**The lattice parameter a of WMoO6 (Cmmm) as a function of pressure**

I now ask what pressure brings the lattice parameter a of WMoO6 (Cmmm) to 7.3941 Å, allowing a tolerance of 0.0100 Å. To find out, I carried out a series of PBEsol calculations in Quantum ESPRESSO. The available data are limited to the settings 0, 5, 10 and 15 GPa.

The run at 15 GPa, with which I began, gives 7.1838 Å. The value so far is too low. Since pressure usually shortens the lattice parameters, I move to 5 GPa, which gives 7.3145 Å. A linear estimate from the last two results places the target near -1.1 GPa. I therefore ran at 0 GPa, the closest setting available, which gives 7.3875 Å. This meets the target of 7.3941 Å within the tolerance, which concludes the search.